We have 9 crystals of space group Cm and want the one whose minimum direct gap is 0.6 eV, within 0.1 eV. Each candidate gets its own revPBE calculation in Quantum ESPRESSO 7.5, one after another. The geometries used here come from an earlier relaxation with PBEsol.

Each candidate's mean atomic mass is already available, as listed here:

| candidate | mean atomic mass (u) |
|---|---|
| YScGaN3 | 40.9 |
| SnSeS | 76.6 |
| AlGaIn2P4 | 56.3 |
| YGa5N6 | 43.5 |
| Sc3Al3In2N8 | 34.8 |
| KAgCl2 | 54.5 |
| Ga5InN6 | 45.6 |
| AlGaIn2As4 | 78.3 |
| GaInN2 | 53.1 |

Among earlier results for crystals of space group Cm, those with a higher mean atomic mass mostly have a smaller minimum direct gap, so that is what guides the choice here. Our first pick is Ga5InN6. It comes out at 1.4 eV. We're above the target, so we pick AlGaIn2P4, whose mean atomic mass of 56.3 u is higher. That gives 1.2 eV. The value lies above the target. A crystal with a higher mean atomic mass should help, so SnSeS (76.6 u) is next, giving 0.5 eV. So this is the crystal we were looking for.